In this exercise, the maximum zone-centre phonon frequency without LO shift of 13 crystals of space group P-4m2 is calculated one candidate at a time, using PBEsol in VASP, until one comes within 20 cm⁻¹ of 308 cm⁻¹.

Earlier calculations have already provided the volume per atom for all the candidates, which are listed here.

\begin{tabular}{lr}
\hline
candidate & volume per atom (Å³) \\
\hline
CaScGaC2 & 16.4 \\
Al3AuAs2Se2 & 23.4 \\
ZrHfSi2O8 & 11.3 \\
CsKMgTe2 & 40.8 \\
InNiSb2 & 27.4 \\
Pt2BrN & 16.2 \\
NbSiC2 & 12.2 \\
GaTlBi2 & 27.7 \\
ZrHfO4 & 10.9 \\
Zr3HfO8 & 11.0 \\
Pb2NCl & 25.6 \\
RbTiCuN2 & 16.4 \\
FeCoN2 & 9.2 \\
\hline
\end{tabular}

In earlier results for crystals of space group P-4m2, crystals with a larger volume per atom have usually had a lower maximum zone-centre phonon frequency without LO shift. The search makes use of this trend. We start with NbSiC2. Its maximum zone-centre phonon frequency without LO shift is calculated to be 704 cm⁻¹. Too high. A larger volume per atom should help, so InNiSb2 is next, with a volume per atom of 27.4 Å³. It gives 276 cm⁻¹. The last two results, joined by a straight line, point to a volume per atom near 26.3 Å³. We therefore try Pb2NCl (25.6 Å³), the nearest remaining candidate, and obtain 387 cm⁻¹. After three runs, the search stops without a match. Judging by the results so far and the rule that guided the search, the crystal we want should have a volume per atom between 25.6 Å³ and 27.4 Å³, but none of the untried candidates falls in that range. The closest result was that of InNiSb2, at 276 cm⁻¹.